## Target volume per atom of Li2S (antifluorite) and the corresponding pressure

Calculations with PBEsol in Quantum ESPRESSO were used to find the pressure at which Li2S (antifluorite) attains a volume per atom of 11.526 Å³, within 0.200 Å³. Only the values 0, 5, 10, 15 and 20 GPa can be sampled in the calculations.

Initially, a value of 15.072 Å³ was obtained at 0 GPa. Because pressure lowers the volume per atom, a value that is too high indicates on which side the next setting should lie. Accordingly, 5 GPa was tried, with a result of 13.660 Å³.

Since the last step approached the target without reaching it, the setting was moved further, to 15 GPa, yielding 11.987 Å³. By a linear estimate, the target is reached at about 17.8 GPa. The run at the nearest setting, 20 GPa, yielded 11.416 Å³. As this falls within the tolerance, no further settings were examined.

A complete list of the runs, arranged in order of execution, is given in the following table.

```
pressure (GPa),volume per atom (Å³)
0,15.072
5,13.660
15,11.987
20,11.416
```